For Sc5Al3N8 (R-3m), the strain along [1-100] under uniaxial stress is sought at which the volume per atom amounts to 10.08 Å³, with a tolerance of 0.01 Å³. Calculations with r2SCAN in VASP serve to find it. The settings open to calculation are restricted to -4.5, -3, -1.5 and 0 %.

The starting point is 0 %, for which 10.25 Å³ is found.

Because the current result is too high and stretching a crystal usually gives it more volume, the search proceeds to -3 %. The value found there is 10.08 Å³. With this result the target of 10.08 Å³ is reached within the tolerance, and the search is ended.